## Finding the biaxial strain in the (001) plane that gives Hf2SiSnO8 (I-4m2) a set minimum direct gap

Target: a minimum direct gap of 3.46 eV for Hf2SiSnO8 (I-4m2), within 0.01 eV. Calculations with LDA in VASP search over biaxial strain in the (001) plane. Available settings for runs: 0, +1, +2 and +3 %, and none in between.

The first run, at 0 %, gives 3.58 eV.

The first run used the extreme setting and gave a value that is too high, so only settings on one side remain. The next is +2 %, which gives 3.50 eV.

A straight line through the last two runs reaches the target at about +3.0 %. The nearest available setting, +3 %, gives 3.45 eV.

This is within tolerance of the target, 3.46 eV, and the search ends after three runs.

Table of runs, in order of execution:

```
strain (%)	minimum direct gap (eV)
0	3.58
2	3.50
3	3.45
```